Among 13 point defects in crystals that contain indium, a crystal with a substitution energy of 0.519 eV, within 0.070 eV, is sought. Each substitution energy comes from a PBEsol calculation in VASP, done one candidate after another. Each candidate's change in volume per atom, known from earlier calculations, is given in the following table.

```
candidate   crystal structure                                                                defect  change in volume (%)
InCuTeS                   R3m                                            Cd-doped, cell of 28 atoms                  2.95
AlGaIn2N4                 I-4                                            Sn-doped, cell of 32 atoms                  0.68
InPt5P                 P4/mmm                                            Cd-doped, cell of 28 atoms                 -0.15
AlIn2N3                  P3m1                                            Sn-doped, cell of 36 atoms                  2.36
Zr2InN               P6_3/mmc                                            Zn-doped, cell of 32 atoms                 -0.67
KNa3Al2In2              P-4m2                                            Pb-doped, cell of 32 atoms                  1.02
GaInAs2                   R3m                                             P-doped, cell of 28 atoms                 -0.81
In3Bi3S8                 R-3m                                            Zn-doped, cell of 28 atoms                 -2.37
GaIn3P4                  Amm2  Pb-doped, −0.75% biaxial strain in the (001) plane, cell of 32 atoms                  1.83
Ga2In5P7                 Imm2                                            Pb-doped, cell of 28 atoms                  1.70
Ga2InBAs4                  Pm                                            Sn-doped, cell of 32 atoms                  1.88
Nb2InC               P6_3/mmc                                            Sn-doped, cell of 32 atoms                 -0.15
InCuSe2                 I-42d                                            Ca-doped, cell of 32 atoms                  0.90
```

Among point defects in crystals that contain indium, a larger change in volume per atom has mostly gone with a higher substitution energy in earlier results. The search uses this as a guide. First, Sn-doped AlIn2N3 is calculated, giving 2.844 eV. P-doped GaInAs2 follows, as its change in volume per atom of -0.81 % is smaller and the last result was too high. The result is -0.117 eV. Since the result is too low, Cd-doped InPt5P is chosen for its larger change in volume per atom (-0.15 %). It gives 0.582 eV. With the target of 0.519 eV met within the tolerance, this crystal is the one that was looked for.